To find the share of S replaced by Se giving Zn7HgS8 (Pm) a Young's modulus of 52.1 GPa (tolerance 0.6 GPa), a series of SevenNet-l3i5 calculations was run in SevenNet. Permitted settings for the runs: 0, 12.5, 50, 87.5 and 100 %.

A first calculation at 87.5 % yields 53.4 GPa. This is above the target. Since one run does not show which direction to take, a second run is made at 50 %. It gives 59.6 GPa. The linear estimate is 95 %. The next run is therefore at 100 %, and it gives 51.8 GPa. The deviation from the target is within the tolerance, which ends the search.

The following table lists all runs in chronological order.

| share replaced (%) | Young's modulus (GPa) |
|---|---|
| 87.5 | 53.4 |
| 50 | 59.6 |
| 100 | 51.8 |